### Determination of the biaxial strain in the (001) plane at which NiAs2 (Pnnm) reaches a target mean nearest-neighbour distance

The question is at which biaxial strain in the (001) plane the mean nearest-neighbour distance of NiAs2 (Pnnm) equals 2.3323 Å, to within 0.0020 Å. It is answered by PBEsol calculations carried out in Quantum ESPRESSO. Runs are available only at the following settings: 0, +0.8, +1.6 and +2.4 %.

Run 1, at +0.8 %: 2.3461 Å.

The current result is too high. It is known that stretching a crystal usually moves its atoms apart. Accordingly, 0 % is chosen next. Result: 2.3328 Å.

The result agrees with the target of 2.3323 Å within the tolerance. The search is complete after two runs.